Tuning the in-plane stress of TiPdSi2 (Pmc2_1) by biaxial strain in the (100) plane

This brief looks for the biaxial strain in the (100) plane at which TiPdSi2 (Pmc2_1) has an in-plane stress of 0.80 GPa, to within 0.20 GPa. The calculations use PBEsol and are run with SIESTA. For reference, the available settings are -1, -0.5, +0.5 and +1 %, and no others.

A first run is made at +1 %. The result is 1.52 GPa. A value that is too high calls for a change of setting, and more stretching needs more tensile stress. The next choice is +0.5 %, with a result of 0.79 GPa.

This meets the target: at +0.5 %, the value is 0.79 GPa, after two runs in all. The exact target of 0.80 GPa would lie at about +0.507 %, by interpolation between the runs.